This section searches 9 crystals of three elements for a band gap of 3.5 eV, with a tolerance of 0.1 eV. The band gap of each candidate is computed in turn with GPAW at the PBEsol+D3(BJ) level. All structures used here had previously been relaxed with r2SCAN+D3(BJ). Each candidate is listed below with its known mean atomic mass.

| candidate | structure | mean atomic mass (u) |
|---|---|---|
| H3SeC4 | P2_1/c | 16.25 |
| SrPbF4 | P4/nmm | 61.80 |
| GaCuI4 | P2/m | 106.81 |
| GaInS2 | P6_3mc | 62.17 |
| AsSI | Pnma | 77.96 |
| TeH2O3 | P1 | 29.60 |
| GaInS3 | Cmc2_1 | 56.14 |
| Bi2Te2O | P4/nmm | 137.83 |
| SbSI | Pnma | 93.57 |

For crystals of three elements, earlier results indicate that the band gap is mostly smaller when the mean atomic mass is higher. This rule guided the next choice.

The first candidate is AsSI, with a band gap of 1.3 eV. Because the result is too low, TeH2O3 is calculated next, as its mean atomic mass of 29.60 u is lower. It gives 3.5 eV. The search ends here, as this crystal fits the target. In total, two runs were made.